## Screening films with (110) faces for a chosen ionisation energy

Out of 12 films with (110) faces, we wanted the one whose ionisation energy is 4.39 eV, give or take 0.09 eV. Each candidate was calculated in turn with r2SCAN, using GPAW.

From earlier calculations, the band gap of each candidate is already known:

| candidate | crystal structure | film | band gap (eV) |
|---|---|---|---|
| Zn2CdS3(110) | Cmc2_1 | 11.7 Å | 2.593 |
| SrSe(110) | rock salt | 6.6 Å | 1.558 |
| HfO2(110) | I4_1/amd | 8.4 Å | 4.444 |
| Li2Se(110) | antifluorite | 17.0 Å | 3.634 |
| InN(110) | zinc blende | 16.1 Å | 0.378 |
| InAs(110) | zinc blende | 6.4 Å | 0.726 |
| HfSnS4(110) | Imma | 7.8 Å | 1.189 |
| TiCoSb(110) | half-Heusler | 12.5 Å | 0.343 |
| TiRuTe(110) | half-Heusler | 10.7 Å | 0.394 |
| Si(110) | Ia-3 | 9.3 Å, H-capped | 0.780 |
| CdGeAs2(110) | I-42d | 6.4 Å | 0.680 |
| InAgS2(110) | I-42d | 8.4 Å | 1.583 |

Earlier results for films with (110) faces show that those with a larger band gap mostly have a higher ionisation energy. That gives a sensible way to choose which candidate to try.

The first candidate is CdGeAs2(110), and its ionisation energy comes out at 5.36 eV. The value is too high. Going to a smaller band gap leads to TiCoSb(110) at 0.343 eV, which gives 4.41 eV. This is close enough to the target of 4.39 eV, so the search ends here, after two runs.